# Control of mean nearest-neighbour distance in InSe (R3m) by strain along [1-100] under uniaxial stress

Using HSE06+D3 in VASP 6.6.1, runs at several settings of the strain along [1-100] under uniaxial stress are made until the mean nearest-neighbour distance of InSe (R3m) lies within 0.0010 Å of 2.6367 Å. The available settings are limited to -3, -2, -1 and 0 %.

A first calculation at 0 % gives 2.6393 Å.

Given that stretching a crystal usually moves its atoms apart and that the present value is too high, the next run uses -2 %. Its result is 2.6259 Å.

Since the results at -2 % and 0 % bracket the target, a run at -1 % follows. It gives 2.6324 Å.

No setting meets the target. The target lies between the results for the neighbouring settings -1 % and 0 %, but neither is within the tolerance. The closest is 0 %, with 2.6393 Å. Linear interpolation between the two results reaches 2.6367 Å at about -0.4 %.